# A search of crystals of space group R3m that contain sulfur for a target electronic permittivity

We wish to identify which of 9 crystals of space group R3m that contain sulfur comes within 0.20 of an electronic permittivity of 4.28. Each candidate is calculated separately in VASP with PBE. Earlier calculations have already given the minimum direct gap of every candidate. These values are collected in the following table.

| candidate | minimum direct gap (eV) |
|---|---|
| KNbS3 | 1.4 |
| Mg2SeS | 2.6 |
| BaPbSeS | 1.7 |
| BaSrSO | 2.5 |
| BaPbSO | 1.9 |
| NaPSeS | 1.2 |
| CuSbSO | 1.4 |
| Tl3SbS3 | 1.6 |
| BaCdSO | 1.8 |

Within crystals of space group R3m that contain sulfur, earlier results show that the electronic permittivity is mostly lower when the minimum direct gap is larger. This observation guides the choice that follows. For the first run we choose BaPbSO, and obtain 6.97. The result exceeds the target. Following the rule of thumb, we move to a larger minimum direct gap and calculate BaSrSO, whose minimum direct gap is 2.5 eV. The result is 4.63. Assuming a straight line through the two most recent points, the target should correspond to a minimum direct gap of about 2.6 eV. We therefore calculate Mg2SeS, whose minimum direct gap of 2.6 eV is closest, and obtain 4.35. This is the crystal we were looking for, and the search ends here after three runs.